## Matching a set degree of spin polarisation near the Fermi level within a group of crystals that contain ruthenium

Which of 12 crystals that contain ruthenium has a degree of spin polarisation near the Fermi level of 40.18 %, within 3.00 %? The degree of spin polarisation near the Fermi level is calculated for one candidate at a time, with r2SCAN in GPAW. All structures were first relaxed with PBEsol. The values were then calculated on these structures.

The mean atomic mass of each candidate is already known. It is listed below.

| candidate | structure | mean atomic mass (u) |
|---|---|---|
| FeRuBi2O6 | R3 | 67.09 |
| Co2Ni3PdRu2 | Pmm2 | 75.31 |
| CoRuSi | half-Heusler | 62.70 |
| Ba2TaRuO6 | Fm-3m | 65.27 |
| AlCoCuRu | F-43m | 62.63 |
| Co2NiRu | P3m1 | 69.41 |
| FeRu2Sn | Heusler | 94.17 |
| Ba2SrRuO6 | R-3 | 55.93 |
| MnRuAs | P-62m | 76.98 |
| AlNiRhRu | F-43m | 72.41 |
| MnCoRu2 | P3m1 | 79.00 |
| Ba2SrRuS6 | R-3 | 65.57 |

For crystals that contain ruthenium, earlier results link a higher mean atomic mass with a lower degree of spin polarisation near the Fermi level in most cases. The choice of the next candidate followed this rule. First, AlCoCuRu is tried. It gives a degree of spin polarisation near the Fermi level of 72.49 %. The result is too high. The next crystal, AlNiRhRu, has a higher mean atomic mass of 72.41 u. It yields 38.49 %. This is the crystal that was looked for. No further crystals were checked.